# Which pressure brings Si3CO8 (C2/m) to the wanted minimum direct gap

To find the pressure at which the minimum direct gap of Si3CO8 (C2/m) comes to 3.23 eV (within 0.01 eV), I did a series of PBE calculations with Quantum ESPRESSO 7.5. Keep in mind that the calculations can only be done at 0, 4, 8 and 12 GPa.

First I tried 0 GPa and got 3.29 eV.

After the first result came back too high at an end of the range, the search could only go one way. 4 GPa was next in line and returned 3.23 eV.

With that, the target of 3.23 eV is met within the tolerance, and the search is done.